Calculations with SCAN in VASP are used to find, among 8 crystals of space group P2_1, one whose minimum direct gap is 6.54 eV within 0.06 eV. Candidates are taken one at a time. Before these calculations, the crystal structures were relaxed with PBE.

The mean atomic mass of each candidate is already known and is listed below.

```
candidate  mean atomic mass (u)
SnSiO4                       35
HfTiO4                       48
SiGeO4                       27
SiCO4                        17
Hf2S3O                       78
YTaO4                        56
ScTaO4                       48
LuTaO4                       70
```

For crystals of space group P2_1, previous results indicate that the mean atomic mass and the minimum direct gap tend to move in opposite directions, a higher mean atomic mass mostly accompanying a smaller minimum direct gap. The next candidate is chosen with this in mind.

The first candidate is ScTaO4, with a minimum direct gap of 3.57 eV. The result is below the target, which points to a crystal with a lower mean atomic mass. SiCO4, whose mean atomic mass is 17 u, gives 6.50 eV. That is within the tolerance: SiCO4 gives 6.50 eV, and two runs were needed in all.